An effective electron mass of 0.601 mₑ, to within 0.010 mₑ, is wanted from among 14 crystals that contain silicon. The effective electron mass is worked out in GPAW 26.7.0 with GLLB-SC, one crystal at a time. Crystal structures were relaxed with PBEsol before these calculations.

Earlier calculations give the band gap of each candidate, as listed below.

\begin{tabular}{lr}
\hline
candidate & band gap (eV) \\
\hline
HfSiGe2O8 (Cmmm) & 4.5 \\
SiGe3Sn2N8 (Cm) & 2.2 \\
Rb2SiF6 (Fm-3m) & 13.5 \\
Na2SiO3 (Cmc2\_1) & 8.0 \\
SiO2 (P3\_221) & 9.8 \\
Si2Ge3Sn (C222\_1) & 0.8 \\
Zr3Si3N8 (C2) & 3.3 \\
Cs2SiF6 (Fm-3m) & 13.5 \\
KAlSiO4 (P31c) & 8.6 \\
Si3Ge2SnN8 (C2/m) & 2.9 \\
SiGeSnN4 (I2\_12\_12\_1) & 3.1 \\
Hf2Si2GeSnN8 (Pm) & 3.2 \\
HfSiO4 (Cmmm) & 4.5 \\
Si3Ge3N8 (R3) & 4.8 \\
\hline
\end{tabular}

Earlier results suggest a rule for crystals that contain silicon. Those with a larger band gap mostly show a larger effective electron mass, and the next candidate is picked accordingly.

1. Starting with SiGeSnN4, the result is 0.261 mₑ.
2. Since the value is too low, Rb2SiF6 is chosen for its larger band gap of 13.5 eV. Its result is 0.600 mₑ.

Having found the crystal that meets the target, the search stops after two runs.